Choice of pressure for a target lattice parameter a in Zn2SeS (P3m1)

This entry determines, by PBEsol calculations in GPAW 26.7.0, the pressure at which Zn2SeS (P3m1) attains a lattice parameter a of 3.8622 Å within 0.0030 Å. For this question I am restricted to runs at 0, 1, 2 and 3 GPa.

Beginning with 0 GPa, I get 3.8802 Å.

Because pressure usually shortens the lattice parameters, a value that is too high tells me which side to search. I choose 2 GPa and obtain 3.8455 Å.

A linear estimate from the last two runs puts the target near 1.0 GPa. I run at 1 GPa, the closest available setting, and get 3.8624 Å.

With this value inside the tolerance, the search is complete after three runs.